Goal: among 10 crystals that contain oxygen, find one whose effective electron mass is 0.350 mₑ within 0.010 mₑ. Calculations use PBE+D3 in SIESTA, one crystal at a time. The relaxed structures come from PBE. Here is the band gap of each candidate, taken from earlier calculations.

```
candidate              band gap (eV)
Na2Ca6BiSbO12 (R-3)             1.95
Zn2AlGaIn2O8 (R3m)              1.48
MgZn5O6 (Cm)                    1.25
SnSiO4 (P-42_1m)                1.53
AlInCdO4 (R3m)                  0.89
AlGaIn2O6 (R3)                  1.90
Li8SiGeO8 (Amm2)                4.44
Si3SnO8 (Imm2)                  2.86
AlInO3 (R3c)                    2.26
BaCaLuAsO6 (P4_2/mmc)           2.97
```

Earlier results for crystals that contain oxygen show that a larger band gap mostly goes with a larger effective electron mass. This guides the choice.

1. The first candidate is Zn2AlGaIn2O8. Its effective electron mass comes out as 0.221 mₑ.
2. The value is below the target. We move to a larger band gap and try AlInO3 (2.26 eV), which gives 0.272 mₑ.
3. That falls short. A larger band gap should help, so we take Si3SnO8 with 2.86 eV. It yields 0.355 mₑ.

This crystal is the one we were looking for.